Identification of a crystal with a target volume per atom among crystals that contain hydrogen

Which of 12 crystals that contain hydrogen has a volume per atom of 10.939 Å³, within 0.300 Å³, was determined by calculating the volume per atom of the candidates one by one with r2SCAN in the unnamed plane-wave code. The following table gives the known mean atomic mass for each candidate.

| candidate | mean atomic mass (u) |
|---|---|
| Sr2CaGa3Si3H3 (R3) | 42.6 |
| FeNiH4 (Cmmm) | 19.8 |
| CdPb2H6 (I4/mmm) | 59.2 |
| Li2PdH2 (I4/mmm) | 24.5 |
| ZrH (P4_2/mmc) | 46.1 |
| VH2 (fluorite) | 17.7 |
| MoSiH2O6 (R-3) | 22.2 |
| Cd4H5F3 (P-43m) | 42.6 |
| AlHO2 (Pmn2_1) | 15.0 |
| LaH3 (Fm-3m) | 35.5 |
| TaHO3 (R-3c) | 46.0 |
| CaHfH6 (R-3m) | 28.1 |

Among crystals that contain hydrogen, a higher mean atomic mass has been found in earlier results to go mostly with a larger volume per atom, and the selection was guided accordingly.

1. A value of 11.891 Å³ was obtained for the first candidate, Cd4H5F3.
2. The value being above the target, the next candidate was LaH3, which has a lower mean atomic mass (35.5 u). It gave 10.814 Å³.

With this value, the crystal sought was found, and no further candidates were examined.